## Tuning the Fermi velocity of TiPd (Pmma) by biaxial strain in the (100) plane

The aim was to find the biaxial strain in the (100) plane at which TiPd (Pmma) has a Fermi velocity of 3.39 ×10⁵ m/s, to within 0.02 ×10⁵ m/s, using r2SCAN calculations in the unnamed plane-wave code. The available runs are restricted to -1.2, 0, +1.2 and +2.4 %, and intermediate settings were not computed.

Starting at 0 %, we obtain 3.22 ×10⁵ m/s. Since the value is too low and one run cannot tell which way to go, we checked +1.2 % as well and found 3.14 ×10⁵ m/s. The value moved away from the target, and the next run was therefore at -1.2 %, on the opposite side. It gives 3.38 ×10⁵ m/s. That is close enough to the target, 3.39 ×10⁵ m/s, and the search stops here after three runs.